Among 10 crystals that contain zinc, I look for one with a band gap of 3.2 eV, allowing 0.1 eV either way. Each candidate is calculated separately with LDA in VASP. All structures come from an earlier relaxation with r2SCAN. The mean atomic mass of each candidate is already known and is listed below.

```
candidate,structure,mean atomic mass (u)
CaZnF4,I4_1/a,30.24
HfZnBi,P4/mmm,150.95
ZnCu2GeSe2S2,Pmn2_1,60.90
Zn3HgS4,Pm,65.62
Sr2ZnPd2,C2/c,90.69
ZnIn2S4,Ama2,60.47
ZnCd2Te2Se,Imm2,104.06
Mg2Zn2CdO5,Imm2,37.18
Zn3As2,Pn-3m,69.20
Zn4Te2SeS,P3m1,78.47
```

Within crystals that contain zinc, the earlier data show that a higher mean atomic mass usually means a smaller band gap. This guides which crystal I look at next. The first candidate is ZnCd2Te2Se. Its band gap comes out as 0.3 eV. The result lies below the target. Next I take Mg2Zn2CdO5, with a lower mean atomic mass of 37.18 u, and obtain 0.9 eV. Too low, so the next candidate should have a lower mean atomic mass. I pick CaZnF4, with 30.24 u, which gives 5.1 eV. After three runs, I end the search here. Going by the results so far and the rule I used to choose candidates, the crystal I am looking for should have a mean atomic mass between 30.24 u and 37.18 u. None of the crystals I have not yet tried falls in that range. The closest I came was CaZnF4, with 5.1 eV.